The target is a maximum zone-centre phonon frequency without LO shift of 210.0 cm⁻¹ for CaAuAs (P6_3/mmc), with a tolerance of 0.8 cm⁻¹. The biaxial strain in the (10-10) plane is varied, and each setting is calculated with PET-OMat-S in UPET. Only the values -1, 0, +1 and +2 % can be sampled in the calculations.

A first run at 0 % yields 205.0 cm⁻¹.

This is too low. One run does not show which way to go, so a second run is made at -1 %. It gives 210.2 cm⁻¹. This meets the target of 210.0 cm⁻¹ within the tolerance. The search ends.